**Finding the share of W replaced by Mo that gives WO3 (ReO3 type) the lattice parameter a we want**

Our goal here is a lattice parameter a of 3.8168 Å for WO3 (ReO3 type), within 0.0005 Å. We vary the share of W replaced by Mo and calculate each setting with PBE in the unnamed plane-wave code. We can only run calculations at 0, 25, 50, 75 and 100 %, so those are the settings we have to work with.

At 25 %, our first calculation gives 3.8239 Å. We need a lower value but can't tell the direction from one run, so we check 50 %. It gives 3.8216 Å. We're heading the right way and need to go further, so we run 75 % and get 3.8192 Å. If we draw a straight line through the last two points, it reaches the target near 100 %. We run the closest available setting, 100 %, and get 3.8170 Å. We are within the tolerance now, so we can stop. In total it takes four runs.